To find which of 9 zirconium-doped crystals that contain carbon has a change in volume per atom of 1.155 % within 0.040 %, candidates are calculated one at a time with r2SCAN in VASP. Earlier calculations provide the distance to the site's neighbours for all candidates, shown in the table.

```
candidate,crystal structure,defect,mean distance to neighbours (Å)
HfNbC2,R-3m,"Zr-doped, cell of 28 atoms",2.3028
Ti3NbAl2C2,P3m1,"Zr-doped, cell of 32 atoms",2.2768
TaNbC2,R-3m,"Zr-doped, cell of 32 atoms",2.2853
VC,rock salt,"Zr-doped, cell of 32 atoms",2.1836
Hf4CN3,Pm-3m,"Zr-doped, cell of 32 atoms",2.3028
TiTaC2,P4/mmm,"Zr-doped, cell of 32 atoms",2.2529
HfTiCN,R3m,"Zr-doped, cell of 28 atoms",2.2752
Hf2TiCN2,P-3m1,"Zr-doped, cell of 24 atoms",2.2888
Hf3TiAl2C2,P3m1,"Zr-doped, cell of 32 atoms",2.2768
```

In earlier results for zirconium-doped crystals that contain carbon, distance to the site's neighbours and change in volume per atom have mostly moved in opposite directions, a larger distance to the site's neighbours going with a smaller change in volume per atom. This helps decide which candidate to try. The calculation for Zr-doped Hf4CN3, the first candidate, gives 0.331 %. Since the value is too low, the search turns to a smaller distance to the site's neighbours, choosing Zr-doped HfTiCN (2.2752 Å). It gives 0.370 %. That is too low, so a crystal with a smaller distance to the site's neighbours comes next: Zr-doped TiTaC2, whose distance to the site's neighbours is 2.2529 Å. It gives 1.160 %. This is the crystal the search was looking for, found after three runs.